**Setting the lattice parameter c of CsLaCl4 (R-3m) by pressure**

This memo tracks a search on CsLaCl4 (R-3m). The pressure is varied until the lattice parameter c is 26.5880 Å within 0.1000 Å. All runs use WC in SIESTA 5.4.2. The calculations cover 0, 1.5, 3, 4.5 and 6 GPa. No other settings are available.

The first run is at 3 GPa. It gives 25.3818 Å.

It is known that pressure usually shortens the lattice parameters. The value is too low, so 1.5 GPa is the next setting. It gives 25.8577 Å.

A straight line through the last two runs reaches the target at about -0.8 GPa. The nearest available setting is 0 GPa. It gives 26.5710 Å.

This is within the tolerance. The search ends after three runs.